Picking a crystal with a set effective hole mass from crystals of three elements

The question is which of 9 crystals of three elements has an effective hole mass of 0.350 mₑ, within 0.050 mₑ. The effective hole mass is calculated with PBE in GPAW 26.7.0, one candidate at a time. The crystal structures had been relaxed with PBEsol before these calculations. The table below lists the minimum direct gap of each candidate, as known from earlier calculations.

| candidate | structure | minimum direct gap (eV) |
|---|---|---|
| Al5InAs6 | Pmm2 | 1.30 |
| Al7InN8 | P3m1 | 1.46 |
| Ge2N2O | Imm2 | 3.16 |
| LuPO4 | P6_222 | 5.44 |
| Zn2SnS3 | P3m1 | 0.94 |
| AlGa5P6 | Cm | 1.84 |
| Ga5As3P2 | Imm2 | 1.04 |
| Al4GaAs5 | Imm2 | 1.50 |
| YAlO3 | cubic perovskite | 3.48 |

Among crystals of three elements, a larger minimum direct gap mostly goes with a larger effective hole mass, at least in earlier results. That is a useful guide here.

1. For Ga5As3P2, the first candidate, the calculation gives 0.139 mₑ.
2. Too low. Moving to a larger minimum direct gap, the next candidate is Al5InAs6 at 1.30 eV, giving 0.374 mₑ.

It falls within the tolerance, so the crystal has been found.